At which biaxial strain in the (001) plane does TiNbN2 (C2/m) attain a volume per atom of 9.565 Å³ (tolerance 0.020 Å³)? This is addressed with PBEsol calculations performed in VASP. Calculations are available only at the following settings: -3, -2, -1 and 0 %.

The first run, at -1 %, gives 9.801 Å³. The current value is too high. Since stretching a crystal usually gives it more volume, the next run uses -3 % and gives 9.575 Å³. The target of 9.565 Å³ is thus reached within tolerance after two runs.